Using PBEsol in VASP, I look for the biaxial strain in the (0001) plane at which Zr3Ge3N8 (R3) reaches a density of 5.91 g/cm³, within 0.02 g/cm³. The settings I can compute are limited to -2, -1, 0, +1 and +2 %.

Starting at 0 %, I get 5.74 g/cm³. My current result is too low, and stretching a crystal usually lowers its density. I therefore chose −2 % and obtained 5.91 g/cm³. That meets the target: at −2 %, the value is 5.91 g/cm³, after two runs.